Using PBE in Quantum ESPRESSO, I searched for the pressure at which the calculated lattice parameter a of Sc2BeP2S (P-6m2) equals 3.7438 Å to within 0.0100 Å. Calculations can be carried out only at the following settings: 0, 1.5, 3 and 6 GPa.

My first run used 0 GPa and gave a value of 3.8579 Å. Given that pressure usually shortens the lattice parameters, and that the value so far was too high, the appropriate next setting was 3 GPa. At this setting I found 3.7840 Å. A linear estimate from the last two runs places the target near 4.6 GPa. I therefore ran at 6 GPa, the closest setting available, and obtained 3.7198 Å. No available setting reached the target. The neighbouring settings 3 GPa and 6 GPa gave results on either side of 3.7438 Å, but neither fell within the tolerance. The closer of the two was 6 GPa, with 3.7198 Å, and a linear interpolation between them places the target at about 4.9 GPa.